The question is at which pressure the mean nearest-neighbour distance of KI (rock salt) reaches 3.24 Å, within 0.02 Å. I answer it with SCAN calculations in VASP 6.6.1. Only the following settings can be run: 0, 2, 4, 6 and 8 GPa.

My first setting was 0 GPa, which gives 3.53 Å.

It is known that pressure usually brings the atoms closer together. The value I have is too high, so I stepped to 2 GPa on the appropriate side and obtained 3.40 Å.

A straight line through the last two runs reaches the target at about 4.5 GPa. The nearest available setting is 4 GPa, which gives 3.31 Å.

The straight line through the last two results meets the target at about 5.6 GPa. At 6 GPa, the closest setting, the result is 3.25 Å.

The result is within tolerance of the target, so no further runs are needed. Total: four runs.